Change in volume per atom across point defects in crystals that contain mercury: a targeted search

The question is which of 8 point defects in crystals that contain mercury reaches a change in volume per atom of 2.7 % to within 0.1 %. Candidates are calculated one after another with CHGNet 0.3.0+D3(BJ) in the chgnet package.

Earlier calculations give the following values of distance to the site's neighbours for the candidates.

| candidate | crystal structure | defect | mean distance to neighbours (Å) |
|---|---|---|---|
| ZnHgS2 | P3m1 | 4.17% Sb | 2.62 |
| Cd2HgSeS2 | P3m1 | As-doped, cell of 36 atoms | 2.61 |
| Cu2HgGeS4 | I-42m | Ni-doped, cell of 32 atoms | 2.20 |
| Hg3AsSe4I | P6_3mc | S-doped, cell of 36 atoms | 2.49 |
| MgZn2HgTe4 | P-4m2 | Cu-doped, cell of 32 atoms | 2.56 |
| Hg6TeSe3S2 | P3m1 | Br-doped, cell of 48 atoms | 2.88 |
| Hg3SeS2 | C2 | Bi-doped, cell of 24 atoms | 2.88 |
| Cd3HgSeS3 | P3m1 | Al-doped, cell of 32 atoms | 2.27 |

Earlier results for point defects in crystals that contain mercury show that those with a larger distance to the site's neighbours mostly have a larger change in volume per atom. This guides the choice of candidates.

The calculation of S-doped Hg3AsSe4I, as first candidate, yields −0.4 %. Below target. Next: Bi-doped Hg3SeS2, larger distance to the site's neighbours (2.88 Å). Result: 2.7 %. This crystal meets the target of 2.7 %, which concludes the search after two runs.